## A target minimum direct gap sought within crystals of space group Pm

The aim is to identify, among 14 crystals of space group Pm, one whose minimum direct gap equals 0.498 eV within 0.100 eV. Each candidate is calculated separately in VASP using PBEsol.

The table below shows the formation energy of each candidate, as obtained in earlier calculations.

| candidate | formation energy (eV/atom) |
|---|---|
| GeSn5N8 | 0.148 |
| ZrMoO5 | −2.556 |
| HfTi2Pb3O9 | −2.489 |
| AlGa3O6 | −2.146 |
| Y2Br3Cl3 | −2.199 |
| ZnBe3SO3 | −1.919 |
| ZrTiSi2O8 | −2.995 |
| NaCuH2S2 | −0.420 |
| MgSc2Al2CdO8 | −2.924 |
| CsRbGe2I6 | −0.970 |
| CdGeH2O4 | −1.359 |
| YGa2BN4 | −0.661 |
| MgSc2Ga2CdO8 | −2.524 |
| Al4SeS3 | −0.751 |

The search is guided by earlier results for crystals of space group Pm: in these, a higher formation energy is mostly accompanied by a smaller minimum direct gap.

The first candidate is GeSn5N8, whose minimum direct gap comes out as 0.272 eV.

With the value too low, YGa2BN4 is chosen next for its lower formation energy of −0.661 eV/atom. The calculation returns 1.746 eV.

Too high, so NaCuH2S2 is tried next, with a higher formation energy of −0.420 eV/atom. Its result is 1.499 eV.

After three runs, the search is closed without a result. The rule used to select candidates, taken together with the values already computed, places the required formation energy between −0.420 eV/atom and 0.148 eV/atom. No untried candidate lies in this range. Of the crystals examined, GeSn5N8 came nearest, with 0.272 eV.